The question addressed here is the shear strain between [100] and [001] needed for the mean nearest-neighbour distance of KMgBi (P4/nmm) to reach 3.194 Å within 0.001 Å. It is answered by PBEsol calculations run in VASP. Calculations are available only at 0, +0.75, +1.5 and +2.25 %.

Beginning at +0.75 %, the calculation returns 3.201 Å. A value above the target after one run leaves the direction open, so the next run is placed at +2.25 %. The result is 3.194 Å. With this result inside the tolerance, the search is complete.